We look among 11 films that contain chlorine for an ionisation energy of 6.74 eV, within 0.09 eV. The ionisation energy is computed for a single candidate at a time, using r2SCAN in the unnamed plane-wave code. Earlier calculations supply one number per candidate: its band gap. The table gives these numbers.

```
candidate        crystal structure                     film  band gap (eV)
Li2HCl(11-20)                 R-3m                   11.6 Å            4.3
AgCl(001)                rock salt                    5.5 Å            1.9
Cd2PCl(11-20)                  R3m                    8.6 Å            1.3
Li2ClF(11-20)                 P3m1                   10.7 Å            6.3
LiCuBrCl(11-20)               P3m1                    7.8 Å            2.8
BaCl2(10-10)                 P-62m                    6.9 Å            5.8
KClO3(11-20)                   R3m                    8.6 Å            5.9
Ca2BrCl3(11-20)              P-6m2                    7.1 Å            4.8
InCl(001)                     Cmcm                    6.8 Å            2.3
CuAgCl2(001)                     –  11 Å, Cu at the surface            0.9
LiCl(110)                rock salt                   19.7 Å            5.9
```

Among films that contain chlorine, a larger band gap mostly goes with a higher ionisation energy, according to earlier results. The search uses this to pick the next candidate.

1. InCl(001) comes first. It gives 5.39 eV.
2. That falls short. Next is KClO3(11-20), whose band gap is larger at 5.9 eV. The calculation yields 6.69 eV.

So the search has found its crystal. It took two runs.